Here the search runs over 12 crystals of space group Imm2, seeking a bulk modulus of 178.60 GPa within 9.00 GPa. We compute one candidate at a time, with PBEsol in the unnamed code. From earlier calculations, the candidates have these values of formation energy:

| candidate | formation energy (eV/atom) |
|---|---|
| Al2Ga3Sb4As | −0.14 |
| GaIn2Bi3 | 0.06 |
| AlGa2N3 | −0.87 |
| ZrAu7Pt | −0.22 |
| Ti2VMoN2 | −1.07 |
| Ta2NbWO8 | −2.46 |
| Mg2Zn2SiSnO8 | −2.13 |
| Cu2GeTe3 | −0.05 |
| Zr3Mn3Ir3SiGe2 | −0.48 |
| Ti3Al3CoIr2Ru3 | −0.88 |
| WMo3C4 | −0.23 |
| AlGaInP3 | −0.38 |

For crystals of space group Imm2, previous results suggest that the bulk modulus is mostly lower where the formation energy is higher. The choice is guided by this.

1. For the first candidate, WMo3C4, the calculation gives 382.06 GPa.
2. That is too high, so next we take a crystal with a higher formation energy: Cu2GeTe3, whose formation energy is −0.05 eV/atom. It gives 58.44 GPa.
3. A straight line through the last two results puts the target at a formation energy of about −0.12 eV/atom. Of the candidates left, Al2Ga3Sb4As comes nearest (−0.14 eV/atom), and it gives 55.34 GPa.
4. The result for Al2Ga3Sb4As moved away from the target, against the rule of thumb, so the formation energy is evidently not all that counts. We continue the search. To bring the value up, we pick ZrAu7Pt, whose formation energy of −0.22 eV/atom is lower. This yields 173.98 GPa.

This is the crystal we were looking for, and the search ends here.